Finding the biaxial strain in the (0001) plane at which MoS2 (P6_3/mmc) reaches a wanted density

We look for the biaxial strain in the (0001) plane at which MoS2 (P6_3/mmc) has a density of 5.135 g/cm³ (to within 0.010 g/cm³), using PBE+D3(BJ) in GPAW. Runs can be performed at 0, +1.2, +2.4 and +3.6 %, but not at any intermediate setting.

Starting at +3.6 %, we obtain 4.840 g/cm³.
The result so far is too low. Since stretching a crystal usually lowers its density, we move to +1.2 %, which gives 5.033 g/cm³.
The last two runs suggest, on a straight line, a setting of about -0.1 %. We use 0 % and get 5.134 g/cm³.
This matches the target of 5.135 g/cm³ within the tolerance, so the search ends.